This memo reports a search for the strain along [010] under uniaxial stress at which Al3GaSb2As2 (Pm) has a volume per atom of 25.892 Å³, to within 0.030 Å³. All runs use r2SCAN in VASP. Runs are available only at -1, 0, +1 and +2 %.

The first run, at 0 %, gives 25.978 Å³.

So far the value is too high, and stretching a crystal usually gives it more volume. On that basis -1 % is next. Outcome: 25.835 Å³. Since the results for -1 % and 0 % enclose the target of 25.892 Å³ and both lie outside the tolerance, no available setting works. Of the two, -1 % is closer, giving 25.835 Å³. A straight line between them meets the target near -0.6 %.